**Matching a set ionisation energy within a group of films with (010) faces**

There are 14 films with (010) faces to choose from. We look for one with an ionisation energy of 5.12 eV, within 0.10 eV. The ionisation energy is calculated with HSE06 in VASP 6.6.1, one candidate at a time. The atomic positions and cells had already been relaxed with r2SCAN. For each candidate, the band gap is already known from previous calculations. The table collects them.

```json
[
  {"candidate": "Zn2CdHg3Te6(010)", "crystal structure": "Cm", "film": "6.7 Å", "band gap (eV)": 2.299},
  {"candidate": "Al4Sb2AsP(010)", "crystal structure": "Cm", "film": "10.4 Å", "band gap (eV)": 1.141},
  {"candidate": "Sc4InN5(010)", "crystal structure": "Immm", "film": "6.8 Å", "band gap (eV)": 1.812},
  {"candidate": "SiSn(010)", "crystal structure": "Imm2", "film": "11.1 Å, H-capped", "band gap (eV)": 1.366},
  {"candidate": "NbAlO4(010)", "crystal structure": "Pbcn", "film": "16.9 Å", "band gap (eV)": 4.168},
  {"candidate": "ZnCd2Hg3Te3S3(010)", "crystal structure": "Cm", "film": "6.5 Å", "band gap (eV)": 1.797},
  {"candidate": "OsP2(010)", "crystal structure": "Pnnm", "film": "11.8 Å", "band gap (eV)": 1.258},
  {"candidate": "PbTe(010)", "crystal structure": "NiAs type", "film": "15.5 Å", "band gap (eV)": 0.828},
  {"candidate": "Sc2GeTe3Se(010)", "crystal structure": "Imm2", "film": "11.6 Å", "band gap (eV)": 1.012},
  {"candidate": "TiGeO4(010)", "crystal structure": "Cmmm", "film": "6.4 Å", "band gap (eV)": 3.365},
  {"candidate": "NbVO5(010)", "crystal structure": "Cm", "film": "9.3 Å", "band gap (eV)": 3.062},
  {"candidate": "Al3Sb2As(010)", "crystal structure": "Imm2", "film": "6.4 Å", "band gap (eV)": 0.823},
  {"candidate": "MgGeP2(010)", "crystal structure": "Pna2_1", "film": "8.2 Å", "band gap (eV)": 2.154},
  {"candidate": "GeSn2N4(010)", "crystal structure": "P2_1/m", "film": "8.3 Å", "band gap (eV)": 1.077}
]
```

The choice is guided by earlier results for films with (010) faces. In those, the band gap and the ionisation energy mostly increase together. A larger band gap therefore points to a higher ionisation energy.

First comes MgGeP2(010). The calculated ionisation energy is 5.98 eV.

Too high. We move to a smaller band gap and choose SiSn(010) (1.366 eV). The result is 4.96 eV.

This is too low. So we pick a crystal with a larger band gap: ZnCd2Hg3Te3S3(010), with 1.797 eV. It gives 5.87 eV.

Look at the range of band gap that the search points to. It runs from 1.366 eV to 1.797 eV. This range follows from the results so far and from the rule that guided the search. None of the remaining candidates lies in it. Of all crystals tried in the three runs, SiSn(010) came nearest, at 4.96 eV. So the search ends without finding the wanted crystal.